In this section I try to find which of 12 crystals of space group Fm-3m has a density of states near the Fermi level of 0.179 states/eV per atom to within 0.040 states/eV per atom, calculating the density of states near the Fermi level of one candidate after another with PBE in SIESTA 5.4.2. All calculations were done on structures that had previously been relaxed with PBEsol.

Each candidate is listed below together with its mean atomic mass, which was known in advance.

| candidate | mean atomic mass (u) |
|---|---|
| Ba2NiMoS6 | 62 |
| FeCoNi6 | 58 |
| BaSrW2O6 | 69 |
| FeNi6Pt | 75 |
| BaSrCr2O6 | 42 |
| Sr2TiNbO6 | 41 |
| CuPt7 | 179 |
| ScPb2PTe6 | 126 |
| BaSrMo2O6 | 51 |
| Sr2CuWO6 | 52 |
| Sr2FeWO6 | 51 |
| Cd2MoSiO6 | 44 |

Among crystals of space group Fm-3m, previous results suggest that when the mean atomic mass is higher, the density of states near the Fermi level is mostly higher too, so this relation was used to select candidates.

The first candidate is CuPt7, whose density of states near the Fermi level comes out as 1.176 states/eV per atom. Since the result is too high, I chose a crystal with a lower mean atomic mass next, namely BaSrW2O6 (69 u), and it gives 0.311 states/eV per atom. A linear estimate from the last two results places the target near a mean atomic mass of 52 u. Among the candidates left, Sr2CuWO6 is closest at 52 u, and its result is 0.380 states/eV per atom. This does not fit the rule of thumb, since the result for Sr2CuWO6 is further from the target, which means that more than the mean atomic mass is involved, and the search continues. Because the last result is too high, Sr2TiNbO6 was taken next, as its mean atomic mass of 41 u is lower, and the calculation gives 0.204 states/eV per atom. This value is sufficiently close to the target, so this crystal is the one the search was aiming for.